**Finding the biaxial strain in the (010) plane that gives RuWO5 (Amm2) its wanted density**

This search targets a density of 6.62 g/cm³, within 0.01 g/cm³, for RuWO5 (Amm2). The variable is the biaxial strain in the (010) plane, and r2SCAN calculations in VASP 6.6.1 supply each value. Only the settings 0, +0.75, +1.5 and +2.25 % enter the calculations, so the answer must come from among them.

At 0 %, the first calculation yields 6.70 g/cm³.

The value so far is too high. Since stretching a crystal usually lowers its density, the search moves to +0.75 %, which gives 6.62 g/cm³. This meets the target of 6.62 g/cm³ within the tolerance, so no further runs are needed.